The question now is which of 13 films with (11-20) faces has an ionisation energy of 4.474 eV, to within 0.070 eV. I calculate the ionisation energy with PBE in SIESTA, one candidate at a time. Before these calculations, the structures had been relaxed with another method, namely PBEsol. Earlier calculations give me the band gap for each candidate, as follows.

| candidate | crystal structure | film | band gap (eV) |
|---|---|---|---|
| K4ZnP2(11-20) | R-3m | 5.6 Å | 1.016 |
| AlAuO2(11-20) | R-3m | 5.8 Å | 0.822 |
| Ga3Sb2As(11-20) | P3m1 | 4.2 Å | 1.232 |
| In3SbAsP(11-20) | P3m1 | 8.7 Å | 1.057 |
| B2PN(11-20) | R3m | 7.2 Å | 0.169 |
| Cd5TeSeS3(11-20) | R3m | 4.2 Å | 2.347 |
| Sc2O3(11-20) | R-3 | 8.1 Å | 3.671 |
| NaNbO3(11-20) | R3c | 8.2 Å | 2.748 |
| GaSb(11-20) | wurtzite | 12.9 Å | 0.800 |
| ZnS(11-20) | P6_3mc | 3.8 Å | 3.614 |
| AlN(11-20) | wurtzite | 6.2 Å | 2.899 |
| GaInSb2(11-20) | R3m | 8.9 Å | 0.751 |
| KSbO3(11-20) | R-3 | 8.1 Å | 2.258 |

For films with (11-20) faces, I know from earlier results that the ionisation energy mostly rises with the band gap. Where I need a higher ionisation energy, I pick a candidate whose band gap is larger. To begin, I calculate KSbO3(11-20) and obtain an ionisation energy of 6.071 eV. The result is too high. The next candidate should have a smaller band gap, so I take GaSb(11-20), with 0.800 eV, and obtain 4.468 eV. This is near enough to 4.474 eV, and I take this crystal as the one sought.